# Searching crystals of space group Imma for a given band gap

Find, among 8 crystals of space group Imma, one with a band gap of 4.4 eV within 0.2 eV. Each candidate is calculated in turn with LAK in VASP 6.6.1. The geometries come from an earlier relaxation with another method, PBEsol. Known beforehand is the mean atomic mass of every candidate:

```
candidate  mean atomic mass (u)
ZrAlAu                   105.06
ZrHfC2                    73.43
HfSnTe4                  134.60
Mg2SiO4                   20.10
TiSnS4                    49.14
YAlO3                     32.78
ZnAlGaO4                  32.30
LaAlO3                    42.78
```

Earlier results for crystals of space group Imma show mean atomic mass and band gap mostly moving in opposite directions: a higher mean atomic mass, a smaller band gap. The next candidate is chosen accordingly.

First, YAlO3. Its band gap comes out as 5.1 eV. Since the value is too high, LaAlO3 follows, its mean atomic mass being higher at 42.78 u. It yields 4.5 eV. The search ends here: this crystal is the one sought, after two runs.